The target is a lattice parameter a of 5.08 Å, within 0.02 Å, among 12 crystals of space group P-42m. Each candidate is calculated in turn with SevenNet-l3i5, using SevenNet. Below, the candidates appear with their mean atomic mass, which is known in advance.

```
candidate,mean atomic mass (u)
HfTi3O8,37.5
Sc3In5N8,51.3
Ga2InSbN4,54.0
AlGa2AsN4,37.2
YAlGa2N4,38.9
ZrHf3Se8,104.9
ScAlGa2N4,33.4
HfSn3O8,55.2
AlGa2SbN4,43.0
InAuO,109.3
ScGa2InN4,44.4
YAl2GaN4,33.6
```

For crystals of space group P-42m, earlier results show that the lattice parameter a is mostly larger where the mean atomic mass is higher. This rule guides which candidate comes next.

1. For AlGa2SbN4, the first candidate, the calculation gives 4.71 Å.
2. With the result too low, HfSn3O8 is chosen for its higher mean atomic mass of 55.2 u. It returns 5.09 Å.

That value meets the target of 5.08 Å, so this crystal is the one looked for.